This entry tracks the search for the biaxial strain in its plane that brings the maximum zone-centre phonon frequency without LO shift of SnS2 (single layer) to 324.0 cm⁻¹, within 1.0 cm⁻¹, using PET-OMat-S calculations in UPET. The available runs cover 0, +0.75, +1.5 and +3 %, and nothing in between or beyond.

At 0 %, the first result is 348.4 cm⁻¹. An extreme setting was tried first. The value there is too high. Only one direction is left open. Setting +1.5 % is run next. It yields 336.2 cm⁻¹. The last two points, joined by a straight line, hit the target at about +3.00 %. At +3 %, the nearest setting on offer, the result is 324.2 cm⁻¹. That is within the tolerance, so the search stops here.